We seek the share of Ga replaced by Al at which the band gap of LiGaO2 (P4/mmm) equals 2.692 eV to within 0.100 eV. The calculations use PBEsol as implemented in VASP 6.6.1. Runs are limited to 0, 33.3, 66.7 and 100 %, and no intermediate settings are available.

We begin at 33.3 %, which gives 1.842 eV. This is too low, and a single run does not show which way to go, so a second run is made at 0 %. It gives 1.038 eV. A linear estimate from the last two results places the target near 69 %. We therefore run at 66.7 %, the closest available setting, and obtain 2.698 eV. The deviation from the target is now within the tolerance. In all, three runs were made.